### Selecting one of the crystals that contain scandium by its maximum zone-centre phonon frequency without LO shift

Among 10 crystals that contain scandium, we seek one whose maximum zone-centre phonon frequency without LO shift is 196.1 cm⁻¹, to within 6.0 cm⁻¹. Each candidate is calculated in turn with SevenNet-0, using SevenNet. For each candidate, the volume per atom has already been calculated. The table gives these values.

```
candidate	structure	volume per atom (Å³)
LuMgScO4	I4mm	11.43
Sr2ScBiO6	R-3	14.39
YScN2	P4/nmm	13.27
YSc7N8	Cmmm	11.93
GdScO3	P3m1	12.98
La2ScGaO6	P-6m2	14.86
ScAlCu2O4	P312	11.62
ScAuTe2	R-3m	33.27
ScAlGa2O6	R3	10.16
KScCuO3	Imm2	12.63
```

For crystals that contain scandium, earlier results indicate that the maximum zone-centre phonon frequency without LO shift is mostly lower where the volume per atom is larger. The choice of candidate is guided accordingly. For KScCuO3, the first candidate, the maximum zone-centre phonon frequency without LO shift is found to be 597.9 cm⁻¹. As the result is too high, we proceed to ScAuTe2, whose volume per atom of 33.27 Å³ is larger. The calculation gives 198.1 cm⁻¹. This meets the requirement, and the search is complete after two runs.